### Setting the volume per atom of BP (zinc blende) through control of biaxial strain in the (111) plane

For BP (zinc blende), the biaxial strain in the (111) plane is sought at which the volume per atom comes to 11.48 Å³, with a tolerance of 0.04 Å³. Each run uses PET-MAD-S 1.6 as implemented in UPET 0.3.1. The available runs are restricted to the settings -3.6, -2.4, -1.2 and 0 %.

The initial run is made at 0 % and gives 11.70 Å³. As the current value is too high and stretching a crystal usually gives it more volume, the search moves to −2.4 %. The result there is 11.21 Å³. From the last two runs, a linear estimate puts the target at approximately −1.1 %. The next run is therefore at −1.2 %, the nearest setting available, and gives 11.45 Å³. This lies within the tolerance, and the search is complete after three runs.